# Selecting from crystals of two elements by volume per atom

Which of 12 crystals of two elements has a volume per atom of 13.3 Å³, within 0.5 Å³? The search answers this by calculating one candidate at a time with r2SCAN+SOC in the unnamed code.

The table below lists the known mean atomic mass of each candidate.

| candidate | structure | mean atomic mass (u) |
|---|---|---|
| Hf2S | P6_3/mmc | 129.68 |
| Ge2B13 | R-3m | 19.05 |
| NiGe | Pnma | 65.66 |
| BaZn | CsCl type | 101.36 |
| Nb3Mo | Fm-3m | 93.67 |
| ZnSe | wurtzite | 72.18 |
| MoN | NiAs type | 54.98 |
| TiPd | Pmma | 77.14 |
| MoB | I4_1/amd | 53.38 |
| AlCu3 | Fm-3m | 54.41 |
| Cu3Pd | I4/mmm | 74.26 |
| WN | rock salt | 98.92 |

Within crystals of two elements, the volume per atom is mostly larger where the mean atomic mass is higher. This rule from earlier results directs the search.

1. The first run is for MoB. It gives 10.3 Å³.
2. The result is too low. So the search turns to a higher mean atomic mass. The choice is NiGe, at 65.66 u. Its result is 13.3 Å³.

This is within the tolerance. This crystal is the one sought.